Crystals that contain selenium with a prescribed formation energy

The target is a formation energy of -0.4094 eV/atom, within 0.0500 eV/atom, among 12 crystals that contain selenium. Each candidate is calculated in turn with r2SCAN, using GPAW 26.7.0. Each candidate's mean atomic mass, known beforehand, is given in the following table.

| candidate | structure | mean atomic mass (u) |
|---|---|---|
| BeCd5Se3S3 | P3m1 | 75.3 |
| HgPbSeS | Pmm2 | 129.7 |
| Ge2SeS | P4/nmm | 64.1 |
| Mg3SeO2 | P-3m1 | 30.6 |
| Li3NbTe3Se | R3m | 71.9 |
| Ta4InTe4Se4 | F-43m | 128.1 |
| Zn2HgTe2Se | P3m1 | 110.9 |
| Cd12TeSeS10 | P1 | 78.2 |
| Ir3TeSe5 | Cm | 122.1 |
| Cd3Te2Se | P-6m2 | 111.9 |
| Hg2PbTe2Se | Cm | 157.1 |
| Mg3Se2S | Cmc2_1 | 43.8 |

Earlier results for crystals that contain selenium show that those with a higher mean atomic mass mostly have a higher formation energy. This guides the choice among the candidates.

A first calculation, for Mg3Se2S, yields -1.5397 eV/atom.

The value is below the target. A candidate with a higher mean atomic mass, Ir3TeSe5 at 122.1 u, gives -0.3992 eV/atom.

Here the crystal that was looked for is found, and no further candidates are needed.